Target formation energy search in crystals of space group Pm

Among 10 crystals of space group Pm, we look for a formation energy of -0.59 eV/atom, to within 0.05 eV/atom, running SevenNet-0 in SevenNet for one candidate after another. Known values of mean atomic mass for the candidates are as follows.

| candidate | mean atomic mass (u) |
|---|---|
| Cu5PdSn2 | 82.7 |
| CoPdPt2Si4 | 83.5 |
| Ti3Nb2Cr3N8 | 37.3 |
| Pd3IrSi3Ge | 83.5 |
| ZrHfTi2Si4 | 59.7 |
| CuAg11Sn4 | 107.8 |
| Zn2CdSnO4 | 53.2 |
| Hf5GeN8 | 76.9 |
| Pt4Si3Ge3 | 108.2 |
| Y2SiGeO7 | 35.5 |

The choice is guided by earlier results for crystals of space group Pm: where the mean atomic mass is higher, the formation energy is mostly higher too. First up: Pt4Si3Ge3, with a formation energy of -0.48 eV/atom. Since the result exceeds the target, CuAg11Sn4 follows, with a lower mean atomic mass of 107.8 u, and yields -0.02 eV/atom. Contrary to the rule of thumb, CuAg11Sn4 takes the result away from the target, showing that mean atomic mass is not the whole story. Searching continues. With the value too high, CoPdPt2Si4 is tried next for its lower mean atomic mass of 83.5 u. Result: -0.62 eV/atom. The search ends here, after three runs: this crystal meets the target, -0.59 eV/atom.